Here we're looking for the biaxial strain in the (0001) plane that gives ZrHfSe4 (P-3m1) a maximum zone-centre phonon frequency without LO shift of 249.3 cm⁻¹, within 0.8 cm⁻¹. The calculations are done with PET-OMat-S+D3(BJ) in UPET. The runs are limited to 0, +0.75, +1.5 and +2.25 %, with nothing in between.

Starting at 0 %, we get 266.0 cm⁻¹. Too high on the first try, and that was at the end of the range, so there is nothing further in that direction. We go to +1.5 %, which comes out at 255.2 cm⁻¹. If you draw a straight line through the last two points, it reaches the target near +2.32 %. So we go to +2.25 %, the closest available, and get 249.7 cm⁻¹. That's within the tolerance of the target, so we can stop here.